Using VASP 6.6.1 with PBEsol, a series of runs is made to locate the share of Sb replaced by As at which the mean nearest-neighbour distance of ScSb (rock salt) matches 2.90 Å to within 0.01 Å. Only the settings 0, 25, 50, 75 and 100 % are available for these runs.

The first run, at 25 %, gives 2.86 Å.

The value is too low. With only one point there is no indication of direction, so a second run follows at 0 %, giving 2.90 Å.

This falls within tolerance, so the search is complete after two runs.